### Searching crystals of the Cu3Au type for a target lattice parameter a

Among 12 crystals of the Cu3Au type, one with a lattice parameter a of 4.13 Å, within 0.05 Å, is sought. Candidates are calculated one at a time with LDA in VASP 6.6.1. The known mean atomic masses of the candidates are listed below.

| candidate | mean atomic mass (u) |
|---|---|
| La3Sc | 115.4 |
| YPb3 | 177.6 |
| LaGe3 | 89.2 |
| Li3Sb | 35.6 |
| Ni3Si | 51.0 |
| HgBi3 | 206.9 |
| Al3Cu | 36.1 |
| NbRh3 | 100.4 |
| LuAl3 | 64.0 |
| HgSb3 | 141.5 |
| V3Ge | 56.4 |
| ZnFe3 | 58.2 |

Earlier results for crystals of the Cu3Au type show that those with a higher mean atomic mass mostly have a larger lattice parameter a, and this guides the choice.

First up is YPb3, with a result of 4.76 Å. That lies above the target. Choosing a lower mean atomic mass leads to La3Sc, at 115.4 u, which gives 4.93 Å. Contrary to the rule of thumb, La3Sc lands further from the target. Mean atomic mass alone does not decide the outcome, and the search continues. Since the value is too high, Li3Sb follows, with its lower mean atomic mass of 35.6 u. The result is 4.09 Å. This crystal meets the target within the tolerance, which ends the search.